The question for SiGe (P-6m2) is at which biaxial strain in the (0001) plane its mean nearest-neighbour distance reaches 2.4208 Å, within 0.0020 Å. We answer it with r2SCAN calculations in GPAW. The calculations can be done at 0, +1.2, +2.4 and +3.6 % and at no other settings.

At 0 %, the starting point, the result is 2.3858 Å. Our current value was too low. Physics helps here: stretching a crystal usually moves its atoms apart. That fixes the side of the next setting, +2.4 %, and the run there gave 2.4099 Å.

Drawing a straight line through the last two results puts the target at roughly +3.5 %. The next run was therefore at +3.6 %, the nearest available setting, and gives 2.4221 Å. That meets the target of 2.4208 Å within the tolerance, which ends the search after three runs.